# Matching a chosen change in volume per atom within a set of point defects in crystals that contain arsenic

The question here is which of 11 point defects in crystals that contain arsenic has a change in volume per atom of 1.592 %, within 0.100 %. We calculate the change in volume per atom one candidate at a time, with r2SCAN in VASP. Here is the distance to the site's neighbours for each candidate, as found in earlier calculations.

| candidate | crystal structure | defect | mean distance to neighbours (Å) |
|---|---|---|---|
| Al2In4SbAs5 | Cm | Ge-doped, cell of 24 atoms | 2.5953 |
| Cu3AsS4 | P-43m | Si-doped, cell of 32 atoms | 2.1622 |
| AlGa2SbAs2 | P3m1 | Se-doped, cell of 24 atoms | 2.5979 |
| GaAs | Pa-3 | 6.25% Ge | 2.5474 |
| In5As2P3 | Cm | 25% Si | 2.5831 |
| AlInAs2 | P3m1 | Si-doped, cell of 36 atoms | 2.4608 |
| InAs | zinc blende | Pd-doped, cell of 32 atoms | 2.4612 |
| Al2Ga2As3P | P-4m2 | Se-doped, cell of 32 atoms | 2.5471 |
| Al3CuAs2Se2 | P-4m2 | S-doped, cell of 32 atoms | 2.4375 |
| CdAs2 | I4_122 | Zn-doped, cell of 24 atoms | 2.5783 |
| Al2GaAs3 | P3m1 | Hg-doped, cell of 24 atoms | 2.6085 |

The search draws on a trend seen in earlier results for point defects in crystals that contain arsenic: a larger distance to the site's neighbours mostly comes with a larger change in volume per atom.

Our first calculation is for Zn-doped CdAs2, with a result of -2.111 %. Too low, so we pick a candidate with a larger distance to the site's neighbours. Hg-doped Al2GaAs3 has 2.6085 Å and gives 1.638 %. This is the crystal we were looking for, and the search ends here.